The aim was to find, among 8 crystals of space group P4/mmm, one whose Young's modulus is 183.0 GPa to within 10.0 GPa. I used PET-OMAD-S in UPET and calculated one candidate at a time.

The following table shows, for every candidate, the mean nearest-neighbour distance known from earlier calculations.

| candidate | mean nearest-neighbour distance (Å) |
|---|---|
| La2PTe | 3.0989 |
| Cd2SeS | 2.7594 |
| TaNbNi2 | 2.6762 |
| MgZnO2 | 2.1156 |
| TaCo2Ir | 2.6077 |
| TiZnIr2 | 2.6281 |
| ZrHfC2 | 2.3197 |
| IrRu | 2.6836 |

For crystals of space group P4/mmm, earlier results indicate that a larger mean nearest-neighbour distance mostly goes with a smaller value of Young's modulus, and I chose the candidates with this in mind.

1. I started with ZrHfC2, which gives 362.6 GPa.
2. The result lies above the target, so the next candidate was TiZnIr2, with a larger mean nearest-neighbour distance of 2.6281 Å. Its result is 193.8 GPa.
3. The linear estimate from the last two results is a mean nearest-neighbour distance of about 2.6478 Å. Among the remaining crystals, TaNbNi2 with 2.6762 Å is nearest, and its result is 177.0 GPa.

So this is the crystal that the search was meant to find, reached after three runs.